At which share of Ni replaced by Ru does NiSi2 (fluorite) attain a density of 4.766 g/cm³, to within 0.050 g/cm³? This was determined from SevenNet-0 calculations performed with SevenNet 0.13.0. Calculations are available only at the following settings: 0, 50, 75 and 100 %.

The first setting, 75 %, gives a value of 5.483 g/cm³. This lies above the target. A second run at 100 %, needed to determine the direction of change, yields 5.672 g/cm³. The previous change moved the value away from the target. A run on the opposite side, at 50 %, yields 5.277 g/cm³. The last step went in the right direction but not far enough, so the next run was made further on, at 0 %. It gives 4.746 g/cm³. The tolerance is thus satisfied, and the search terminates after four runs.